Using r2SCAN in VASP 6.6.1, runs at several settings of the biaxial strain in the (001) plane are made until the density of Fe2MoB4 (Immm) lies within 0.02 g/cm³ of 7.39 g/cm³. The available settings are limited to -2, -1, 0, +1 and +2 %.

The search begins at 0 %, with a result of 7.20 g/cm³.

The value so far is too low. Since stretching a crystal usually lowers its density, the next setting is −2 %, which gives 7.40 g/cm³. With this result inside the tolerance, the search is complete after two runs.